Calculations with PBEsol in VASP 6.6.1 determine at which biaxial strain in the (001) plane the volume per atom of Ni2SiGe (P2_1/m) comes to 12.705 Å³ within 0.020 Å³. The available settings are limited to -1, 0, +1 and +2 %.

We start at 0 % and obtain 12.479 Å³. So far the result is too low. From physics, stretching a crystal usually gives it more volume. This points to +2 %, and the run gives 12.707 Å³. The result meets the target of 12.705 Å³ within the tolerance, so the search stops after two runs. An interpolation between the runs places exactly 12.705 Å³ at about +1.98 %.